**Search among crystals that contain silicon for a target band gap**

The aim of this search is a band gap of 3.405 eV within 0.100 eV among 12 crystals that contain silicon. The band gap of each candidate was calculated individually with PBE in GPAW.

Earlier calculations provide the mean nearest-neighbour distance for each candidate, as listed in the following table.

| candidate | structure | mean nearest-neighbour distance (Å) |
|---|---|---|
| Hf2Si2SO7 | Cm | 1.765 |
| Si2GeS6 | C222 | 2.170 |
| Si3SnC4 | P3m1 | 1.919 |
| Si5Sn | Cmc2_1 | 2.401 |
| Ta2V3Si | P6_3/mmc | 2.602 |
| CdSiP2 | I-42d | 2.351 |
| Ba3SiGe2Sn3 | R32 | 3.036 |
| ScInSi2O7 | C2 | 1.735 |
| W2Si3Ge | Amm2 | 2.629 |
| TiSi3O8 | P2/m | 1.817 |
| YOs2Si2 | I4/mmm | 2.558 |
| W2Si3Ge | Cm | 2.622 |

Among crystals that contain silicon, a larger mean nearest-neighbour distance has mostly gone with a smaller band gap in earlier results, and I chose candidates accordingly. The first candidate is Si2GeS6, whose band gap comes out as 1.256 eV. To raise the result, I turned to ScInSi2O7, which has a smaller mean nearest-neighbour distance of 1.735 Å. Its result is 3.512 eV. A straight line through the last two results puts the target at a mean nearest-neighbour distance of about 1.756 Å. Of the remaining candidates, Hf2Si2SO7 comes nearest (1.765 Å), and it gives 3.364 eV. That is within the tolerance of the target, and I stopped the search at this crystal.